This page tracks a search through 12 crystals of four elements for a minimum optical phonon frequency of 86.21 cm⁻¹ within 3.00 cm⁻¹, with each candidate calculated separately in UPET at the PET-OMat-S level.

From previous calculations we already know the bulk modulus of each candidate. These values are listed here.

```
candidate           bulk modulus (GPa)
Mg5HgTe5S (Cm)                    35.8
Co2IrRuSi8 (R3m)                 153.9
Ti2NiIrSi4 (Pm)                  155.8
Al3In3P2N4 (Cm)                  107.8
Mn2Al4GaNi (Pmmm)                116.4
InCo3NiCu3 (P-6m2)               145.7
Cd3PbSe2S2 (Pm)                   42.4
BaZrPCl (R3m)                     42.9
ZnBeTeSe (P3m1)                   55.2
LaZn2AlAs (P4/nmm)                67.4
HfTaVC2 (R3m)                    217.4
Sc4MnZnSe8 (F-43m)                60.1
```

The choice is guided by a pattern seen in earlier results for crystals of four elements: a higher bulk modulus mostly comes with a higher minimum optical phonon frequency.

A first calculation for ZnBeTeSe gives a minimum optical phonon frequency of 58.49 cm⁻¹. Below target. A candidate with a higher bulk modulus is taken: Mn2Al4GaNi, bulk modulus = 116.4 GPa, giving 85.63 cm⁻¹. That matches the target of 86.21 cm⁻¹ closely enough, and this crystal is the one the search was after.